The task is to find, among 14 films that contain silicon, one with an ionisation energy of 3.5 eV within 0.1 eV. Each candidate is calculated in turn with LDA in GPAW.

The mean nearest-neighbour distance of each candidate is known from earlier calculations:

```
candidate	crystal structure	film	mean nearest-neighbour distance (Å)
Si2GeC(11-20)	P3m1	6.8 Å	2.0302
Si2GeN4(010)	P2_1/m	4.4 Å	1.6951
MgSiO3(001)	Pnma	9.5 Å	1.8038
Ge2SiN4(010)	P2_1/m	4.5 Å	1.7305
SiSe2O6(010)	P2_1/c	6.5 Å	1.7583
LiZrSiP(100)	P4/nmm	3.5 Å	2.3861
Si2Ge5C(11-20)	P3m1	3.8 Å	2.1436
NaAlSi(100)	–	8 Å, Al at the surface	2.6556
SiO2(001)	P4_12_12	6.9 Å	1.5844
Si2GeSnC2(11-20)	P3m1	5.2 Å	1.9526
SiGe2C(11-20)	R3m	3.5 Å	1.9781
Si2Ge2SnC(100)	Imm2	3.8 Å	2.0268
SiGeN2O(010)	Cc	11.2 Å	1.6857
Si3Ge2C(100)	I-4m2	3.6 Å	2.0671
```

For films that contain silicon, earlier results suggest that a larger mean nearest-neighbour distance mostly comes with a lower ionisation energy. The candidates are picked with this in mind.

For SiSe2O6(010), the first candidate, the calculation gives 7.3 eV. Since the value is too high, the search moves to a larger mean nearest-neighbour distance. The choice is NaAlSi(100) (2.6556 Å), which gives 3.5 eV. Match found. The search is complete after two runs.